For Nb (bcc), which pressure brings the lattice parameter a to 3.225 Å, give or take 0.003 Å? We find out by running PBEsol in VASP. Only the settings 0, 4, 8 and 12 GPa can actually be computed here.

Our first calculation is at 4 GPa, and it gives 3.245 Å. We are too high at the moment. Recall that pressure usually shortens the lattice parameters. Following that, we try 12 GPa next, which gives 3.205 Å. The last two runs, joined by a straight line, point to roughly 8.0 GPa. We take 8 GPa, the nearest option, which gives 3.224 Å. This is within the tolerance, and no further runs are needed.